## Searching crystals that contain hafnium for a wanted formation energy

This entry follows a search through 15 crystals that contain hafnium for a formation energy of -0.865 eV/atom, within 0.100 eV/atom. Each candidate is calculated in turn with PBE, using VASP 6.6.1.

The table below lists the volume per atom of each candidate, as found in earlier calculations.

```
candidate	structure	volume per atom (Å³)
HfTi2Nb2N5	R3m	10.51
HfTaSi	Amm2	17.57
HfNbO4	C2/m	14.04
ZrHfO4	I4_1/a	11.39
ZrHfTi2Se8	Cmm2	24.95
HfC	WC type	13.17
Hf2Cd	I4/mmm	21.93
ZrHfTi2O8	Cmm2	11.78
Sr2HfTaO6	C2/m	13.66
NaLaHf2O6	Fm-3m	13.84
ZrHfW3Mo	R3m	18.48
Hf2N	rutile	15.48
Hf3Ge3N8	R3	13.62
ZrHf3Co2	Fd-3m	18.26
HfTiO4	Pmmm	11.74
```

For crystals that contain hafnium, earlier results point to a rule: a larger volume per atom usually means a higher formation energy. That guides the choice of candidates. The first candidate is HfTiO4, with a formation energy of -3.248 eV/atom. The result is below the target, so the next candidate should have a larger volume per atom. ZrHfW3Mo, with 18.48 Å³, comes out at -0.156 eV/atom. From the last two results, a straight line suggests a volume per atom of roughly 16.93 Å³. We try HfTaSi (17.57 Å³), the nearest remaining, and get -0.318 eV/atom. Drawing a straight line through the last two points, the target should sit near a volume per atom of 14.50 Å³. HfNbO4 is nearest among those left, with 14.04 Å³, and comes out at -2.996 eV/atom. A straight line through the last two results puts the target at a volume per atom of about 16.85 Å³. Of the crystals left, Hf2N comes nearest (15.48 Å³) and gives -1.250 eV/atom. We stopped here without finding a suitable crystal. Judging by the data collected and the rule that guided the choices, a volume per atom from 15.48 Å³ to 17.57 Å³ is what's needed. None of the candidates not yet computed sits in that window. The best we got was -1.250 eV/atom, for Hf2N.